To find the strain along [111] under uniaxial stress at which IrSb3 (Im-3) attains a volume per atom of 25.083 Å³, within 0.010 Å³, we performed a series of r2SCAN calculations with the unnamed code. Since runs are possible only at -2.4, -1.6, -0.8 and 0 %, the answer is restricted to these values.

Starting at 0 %, we obtain 25.354 Å³. It is known that stretching a crystal usually gives it more volume. As the current result was too high, this pointed to -0.8 % as the next setting, and the run there gave 25.260 Å³. A straight line through the last two results reaches the target at about -2.31 %. The nearest available setting is -2.4 %, which gives 25.077 Å³. This is close enough to the target of 25.083 Å³ to fall within the tolerance, which ended the search.

The runs described above are summarized in the following table in the sequence in which they were made.

```
strain (%)  volume per atom (Å³)
0                         25.354
-0.8                      25.260
-2.4                      25.077
```